A survey of crystals that contain germanium for a target isotopically pure lattice thermal conductivity at 300 K

There are 8 crystals that contain germanium to choose from, and the aim is an isotopically pure lattice thermal conductivity at 300 K of 9.04 W/(m K), within 2.00 W/(m K). Each candidate's isotopically pure lattice thermal conductivity at 300 K is computed separately at the PBEsol level in VASP 6.6.1.

The table below lists the Debye temperature of each candidate, taken from calculations carried out previously.

```
candidate         elastic Debye temperature (K)
CdGeN2 (R-3m)                             481.4
GeSe2 (I-42d)                             169.2
SiGe5N8 (R-3m)                            831.9
Si2Ge (I4_1/amd)                          496.3
Si9Ge (Imm2)                              577.8
GeO2 (P3_221)                             335.4
Si3Ge (P3m1)                              517.9
Ca6GeO8 (Fm-3m)                           624.4
```

Which candidate to try is decided with reference to crystals that contain germanium, for which earlier work shows that a higher Debye temperature is mostly accompanied by a higher isotopically pure lattice thermal conductivity at 300 K.

We begin with Si2Ge, which gives 65.93 W/(m K). The next candidate, GeSe2, has a lower Debye temperature, namely 169.2 K, since the last result was too high. Its value is 1.98 W/(m K). To raise the result, a candidate with a higher Debye temperature is needed, and GeO2 (335.4 K) is calculated next, giving 6.17 W/(m K). On a linear estimate from the last two results, the target corresponds to a Debye temperature of roughly 449.2 K. The closest remaining candidate is CdGeN2, at 481.4 K, which yields 7.45 W/(m K). The target of 9.04 W/(m K) is matched to within the tolerance, and the search among the crystals stops here.